This search runs through 11 crystals of space group I-4m2 that contain tellurium one by one. It stops at a band gap of 0.317 eV, within 0.040 eV. All calculations use PBEsol in VASP.

The table lists the formation energy for each candidate. The values come from earlier calculations.

| candidate | formation energy (eV/atom) |
|---|---|
| Hg5Te3Se2 | -0.154 |
| In2GeTe2S2 | -0.195 |
| ZnCd2Te2S | -0.442 |
| Cd5Te3Se2 | -0.439 |
| Zn5Te3Se2 | -0.485 |
| MgZn2Hg2Te5 | -0.362 |
| NaLiBi2Te4 | -0.478 |
| Hg5TeSe2S2 | -0.165 |
| Mg3ZnCd4Te8 | -0.539 |
| Cd2HgTe2Se | -0.344 |
| GeBi2Te2Se2 | -0.101 |

Earlier results cover crystals of space group I-4m2 that contain tellurium. In these, the band gap is mostly smaller where the formation energy is higher. The search uses this as a guide. First up: Mg3ZnCd4Te8, with a calculated band gap of 1.184 eV. That is too high. The next candidate has a higher formation energy: Hg5TeSe2S2, at -0.165 eV/atom. It gives 0.000 eV. The result is too low. Next is Cd2HgTe2Se, with a lower formation energy (-0.344 eV/atom). It gives 0.000 eV. Too low. NaLiBi2Te4, with a lower formation energy of -0.478 eV/atom, comes next. It yields 0.346 eV. This is the crystal that was looked for. The search took four runs.